At which biaxial strain in the (001) plane does GaAlN2 (P-4m2) reach a strain normal to the plane of -2.48 %, within 0.20 %? We determine this by LDA calculations with GPAW. In this protocol, the allowed settings are fixed to -2, -1, +1 and +2 %. Intermediate settings cannot be run.

We start at -2 % and obtain 2.28 %.

Known from physics: a crystal that is stretched in a plane usually gets thinner across it. With the current value too high, the search moves to +1 % and obtains -1.18 %.

The last two runs, joined by a straight line, point to roughly +2.1 %. At +2 %, the nearest setting available, the result is -2.42 %.

Since this value is within the tolerance, we stop here, after three runs.